### The band gap of crystals that contain niobium: locating a crystal with a wanted value

The question is which of 10 crystals that contain niobium has a band gap of 0.5 eV, within 0.1 eV. It is answered by calculating the band gap of the candidates one by one, with PBE in GPAW 26.7.0. For the relaxation of the crystal structures, which was done before these calculations, PBEsol had been used. The table below gives the known mean atomic mass of all candidates.

| candidate | mean atomic mass (u) |
|---|---|
| NaLiTaNbO6 (C2) | 40.0 |
| Nb2ZnCdS7 (C2) | 53.5 |
| TiNb2Co8W (P3m1) | 74.1 |
| NbZn2Fe (P4/mmm) | 69.9 |
| TaNbCN (Pmm2) | 75.0 |
| LaScNb2O8 (I-4) | 41.5 |
| Ta2NbC3 (I4/mmm) | 81.8 |
| TaNbAg2O6 (R3) | 58.6 |
| Nb2B2SO7 (Cm) | 29.3 |
| NbSe2F (P2_12_12_1) | 67.5 |

The choice of candidates can be guided by earlier results for crystals that contain niobium. In those, the band gap was mostly smaller when the mean atomic mass was higher.

First, TiNb2Co8W is calculated, and a value of 0.0 eV is found. The result lies below the target. For this reason NbZn2Fe is taken next, as its mean atomic mass is lower (69.9 u). A value of 0.0 eV is obtained. A lower mean atomic mass should bring the value up, so NbSe2F is chosen, with 67.5 u. Its result is 0.5 eV. Since the result is close enough to the target, 0.5 eV, this crystal is taken as the answer.